We look for a formation energy of -3.1420 eV/atom, to within 0.0700 eV/atom, among 13 crystals that contain hafnium, calculating the candidates one by one with PBE in VASP 6.6.1.

The table below lists the known mean atomic mass of each candidate.

```
candidate           mean atomic mass (u)
ZrHfTi2Se8 (Amm2)                  83.10
Ba2HfSi2O8 (P4bm)                  49.02
Hf2Sn2Te3Se4S (P1)                110.43
HfTiC2 (Cm)                        62.59
HfCr2P12 (C2/c)                    43.61
Zr3Hf2S10 (C2/m)                   63.42
Hf2NbN3 (P-3m1)                    81.98
HfCo4As2 (Pmn2_1)                  80.58
ZrHfCd2O6 (P4/mmm)                 59.05
Zr2HfTiN4 (P-6m2)                  58.10
HfNbN2 (P3m1)                      74.85
Hf2Ge2PI (P4mm)                   110.02
Hf2SiPb (Pmn2_1)                  148.07
```

Previous results for crystals that contain hafnium point to a simple trend, in which those with a higher mean atomic mass mostly also have a higher formation energy. The choice of candidates follows this trend.

Our first choice is ZrHfTi2Se8. Its formation energy is -0.8908 eV/atom. The value is too high. Ba2HfSi2O8 has a lower mean atomic mass, namely 49.02 u, so it comes next, giving -3.1138 eV/atom. With this result inside the tolerance, the search has found its crystal after two runs.